Calculations with PBE+D3(BJ) in SIESTA were used to determine at which pressure the volume per atom of Ba2AgIO6 (Fm-3m) comes to 15.01 Å³, within 0.07 Å³. Runs are available at 0, 3, 6, 9 and 12 GPa and at no other settings, which means the setting in question can only be one of these.

The initial run is made at 0 GPa and gives 15.48 Å³. It is known that pressure lowers the volume per atom. With the current value too high, this pointed the search toward 6 GPa, and the run there gave 14.65 Å³. A straight line through the last two runs reaches the target at about 3.4 GPa, so the nearest available setting, 3 GPa, is taken next and gives 15.03 Å³. That is close enough to 15.01 Å³ to fall within the tolerance, and no further runs were needed.

For reference, the runs discussed so far are listed below in chronological order.

```
pressure (GPa)  volume per atom (Å³)
0                              15.48
6                              14.65
3                              15.03
```